This memo sets out a search for the biaxial strain in the (0001) plane giving WSe2 (P6_3/mmc) a strain normal to the plane of 0.38 % within 0.04 %, using PBE+D3(BJ) calculations in the unnamed code. For this study, calculations are possible at -1, -0.5, +0.5 and +1 % and at no other setting.

The first run, at +1 %, gives -0.38 %.
It is known that a crystal that is stretched in a plane usually gets thinner across it. As the present value is too low, the next run uses +0.5 %, which returns -0.19 %.
The last two runs, joined by a straight line, point to about -1.00 %. The run at -1 %, the nearest available, gives 0.39 %.
That lies within tolerance, and no further runs are needed.